Calculations with PBE in GPAW 26.7.0 are used to find the share of Zn replaced by Cd at which Mg3ZnO4 (R-3m) has a band gap of 2.34 eV. A deviation of up to 0.06 eV is accepted. The search is limited to the settings 0, 33.3, 66.7 and 100 %, since runs are possible there and nowhere else.

The search starts at 66.7 %. The result is 2.47 eV. The value is too high. With only one run the direction is unknown, so the next run is at 0 %. It gives 3.15 eV. The value moved in the wrong direction. A run on the opposite side, at 100 %, gives 2.19 eV. Among the available settings, none hits the target. The results for 66.7 % and 100 % bracket 2.34 eV, and these two settings are neighbours. The better of them is 66.7 %, with 2.47 eV. By linear interpolation, the target would be reached at roughly 82 %.